### Picking one of the tellurium vacancies by its defect formation energy

We want to find, among 12 tellurium vacancies, one with a defect formation energy of 1.82 eV, give or take 0.05 eV. I calculate the defect formation energy with PBE+D3(BJ) in the unnamed plane-wave code for one candidate after the other. Here is the maximum shift of a host atom of each candidate, as known from earlier calculations:

```
candidate     crystal structure                                      defect  max. shift of a host atom (Å)
WMo3Te7S                     Pm  Te vacancy (site 4 of 7), cell of 47 atoms                           0.19
BiSb5Te9                     Cm  Te vacancy (site 6 of 9), cell of 29 atoms                           0.57
TaNbTe2S2                 P-6m2                Te vacancy, cell of 23 atoms                           0.24
Ga3InTe2Se2                P3m1  Te vacancy (site 1 of 2), cell of 31 atoms                           0.23
MoTe2                    P2_1/m  Te vacancy (site 1 of 4), cell of 23 atoms                           0.25
Bi2Sb4Te9                    Cm  Te vacancy (site 6 of 9), cell of 29 atoms                           0.61
HfTeS                      P3m1  Te vacancy (site 1 of 4), cell of 35 atoms                           0.24
BaZrTe6                    Amm2  Te vacancy (site 1 of 6), cell of 31 atoms                           0.28
Bi3SbTe6                     Pm  Te vacancy (site 2 of 6), cell of 29 atoms                           0.26
Mo2Te2SeS                  P3m1  Te vacancy (site 2 of 2), cell of 23 atoms                           0.07
Bi2Sb4Te7Se2                 Cm  Te vacancy (site 2 of 7), cell of 29 atoms                           0.49
Mo4Te3S5                   P3m1  Te vacancy (site 1 of 3), cell of 35 atoms                           0.04
```

The choice was guided by earlier results for tellurium vacancies, where those with a larger maximum shift of a host atom mostly had a lower defect formation energy.

The first candidate was the Te vacancy in MoTe2, with a defect formation energy of 2.72 eV. That is too high, so the next candidate has a larger maximum shift of a host atom: the Te vacancy in BiSb5Te9, with 0.57 Å. It gave 1.81 eV. Since that is close enough to 1.82 eV, this crystal is the one the search was meant to find, and the search ends after two runs.